### Search among crystals that contain nitrogen for a given formation energy

One candidate at a time, the formation energy of 11 crystals that contain nitrogen is calculated with PBEsol in Quantum ESPRESSO 7.5 until one lies within 0.05 eV/atom of -1.18 eV/atom.

For each candidate, the volume per atom is already known from earlier calculations:

| candidate | structure | volume per atom (Å³) |
|---|---|---|
| TaV2N3 | P-6m2 | 9.18 |
| Al5As4N | R3m | 20.23 |
| InAlN2 | C2/m | 10.51 |
| TaNbN2 | I4_1/amd | 10.48 |
| Ti3Nb2N5 | I4/mmm | 9.82 |
| Sc5InN6 | P2/m | 11.37 |
| Sc2AlInN4 | Cm | 10.82 |
| Al2GaAsN4 | Pm | 11.52 |
| GeSn2N4 | I-42d | 12.72 |
| NbVN2 | P4/mmm | 9.59 |
| ScGa2InN4 | P-42m | 13.00 |

The choice draws on earlier results for crystals that contain nitrogen: those with a larger volume per atom mostly show a higher formation energy.

The search opens with Al2GaAsN4, which gives -0.58 eV/atom. Too high. Next comes TaV2N3, whose volume per atom is smaller, at 9.18 Å³, and its result is -1.33 eV/atom. According to a straight line through the last two points, a volume per atom of about 9.65 Å³ should meet the target. The closest remaining choice, NbVN2 at 9.59 Å³, gives -1.16 eV/atom. Its value matches the target of -1.18 eV/atom within the tolerance, so the search ends here.